I want to know at which biaxial strain in the (001) plane the mean nearest-neighbour distance of Mg14SnSb (Amm2) reaches 3.135 Å, within 0.001 Å. I answer this with PET-OMat-S calculations in UPET 0.3.1. The available runs cover -2.4, -1.6, -0.8 and 0 % and nothing in between.

Starting at 0 %, I obtain 3.143 Å.

At this point the value was too high, and it is known that stretching a crystal usually moves its atoms apart. Following that, I tried -1.6 %, which gave 3.135 Å. That is within the tolerance, so I ended the search here after two runs.